## Progress on matching a set band gap among crystals of space group I-4

We set out to find which of 13 crystals of space group I-4 has a band gap of 4.835 eV, within 0.300 eV, calculating the band gap with G0W0@PBEsol in VASP for one candidate at a time. We took the crystal structures as relaxed earlier with PBEsol. The table below gives the mean atomic mass of each candidate, which was known before the search began.

| candidate | mean atomic mass (u) |
|---|---|
| CdSO4 | 34.7 |
| GaPO4 | 27.4 |
| NaGa2AgSe4 | 73.3 |
| Al4GaAs5 | 55.2 |
| LiSiBSe4 | 51.7 |
| AlPO4 | 20.3 |
| BPO4 | 17.6 |
| BeSO4 | 17.5 |
| AlGaHgS4 | 60.8 |
| LiSiBO4 | 15.7 |
| Zr2HfTiO8 | 44.7 |
| Ga2HgS4 | 66.9 |
| ZrHfTi2O8 | 41.1 |

Within crystals of space group I-4, earlier results show the mean atomic mass and the band gap moving in opposite directions for the most part, with a higher mean atomic mass mostly meaning a smaller band gap, and this informed the order of the search.

1. The first candidate was NaGa2AgSe4, whose band gap came out as 1.916 eV.
2. As that fell short of the target, Al4GaAs5 followed, a crystal with a lower mean atomic mass (55.2 u), and it gave 1.879 eV.
3. The result for Al4GaAs5 moved away from the target, contrary to the rule of thumb, so the mean atomic mass is evidently not all that counts. We continued the search from there. With the value below the target, we moved to CdSO4, whose mean atomic mass of 34.7 u is lower, and found 6.425 eV.
4. Following a straight line through the previous two results, we looked for a mean atomic mass near 41.9 u. The best match left was ZrHfTi2O8, with 41.1 u, and it gave 5.031 eV.

That matches the target of 4.835 eV, and the search was complete.